Which of 10 sheets that contain selenium has an electron affinity of 5.0 eV, within 0.1 eV? I calculate the electron affinity with LDA in SIESTA 5.4.2, one candidate at a time. I list below the known mean nearest-neighbour distance of the candidates, as obtained in earlier calculations.

| candidate | form | mean nearest-neighbour distance (Å) |
|---|---|---|
| Sn4Se5S3 | single layer | 2.64 |
| Bi2TeSe2 | single layer | 2.93 |
| TiSnSe4 | single layer | 2.58 |
| PtSe2 | parallel, Se over Se | 2.51 |
| GaIn2Se3 | 2 layers | 2.51 |
| Ga2SeS | single layer | 2.39 |
| Ge2SeS | single layer | 2.47 |
| NaSbTeSe | single layer | 2.76 |
| ZrPtSnSe6 | single layer | 2.57 |
| Sb4Te5Se | 2 layers | 3.00 |

In earlier results for sheets that contain selenium, the electron affinity was mostly larger when the mean nearest-neighbour distance was larger. This guides the search. First I calculate Ge2SeS and get 3.6 eV. That is too low, so I take a crystal with a larger mean nearest-neighbour distance next: Bi2TeSe2, whose mean nearest-neighbour distance is 2.93 Å. It gives 5.0 eV. With this crystal the search is complete after two runs.